# Finding the strain along [1-100] under uniaxial stress that gives TaPtSnS6 (P3m1) a chosen mean nearest-neighbour distance

Suppose we need the mean nearest-neighbour distance of TaPtSnS6 (P3m1) to be 2.4865 Å, within 0.0010 Å. We find the strain along [1-100] under uniaxial stress that achieves this by calculating with rev-vdW-DF2 in VASP at one setting after another. The calculations can only be run at the following settings: -3, -2, -1 and 0 %.

We begin at -2 % and obtain 2.4722 Å. The result so far is too low. Since stretching a crystal usually moves its atoms apart, the next setting should lie on the side that corrects this, so we ran 0 %, which gave 2.4864 Å. The value is within the tolerance, which completes the search after two runs.